The question is at which pressure the band gap of KNbO3 (cubic perovskite) comes to 1.58 eV, within 0.01 eV. It was answered by calculations with PBE using the unnamed plane-wave code. Only the values -2, -1, 0, 0.9, 2.1, 4.5, 9, 15, 22.5 and 30 GPa can be sampled in the calculations.

The calculation at 0 GPa, the first of the series, gave 1.53 eV. As the value was too low and the direction of change was not yet known, a second run was made at 15 GPa. It gave 1.68 eV. A linear estimate from the last two runs places the target near 5.00 GPa. The run was made at 4.5 GPa, the closest setting available, and gave 1.58 eV. The target of 1.58 eV was thus met within the tolerance, and no further runs were made.